At what pressure does the band gap of Ba2ZrTiO6 (Fm-3m) equal 2.41 eV to within 0.01 eV? This is determined by PBE calculations in VASP 6.6.1. The set of permitted settings is restricted to 0, 5, 10 and 20 GPa.

The first run, at 10 GPa, gives 2.47 eV.

This is too high. A single run does not show the direction of change, so a second run is made at 20 GPa, giving 2.59 eV.

A straight line through the two most recent runs puts the target at roughly 5.0 GPa. The next run uses 5 GPa, the closest possible setting, and yields 2.41 eV.

The deviation from 2.41 eV is within the tolerance. The search is complete after three runs.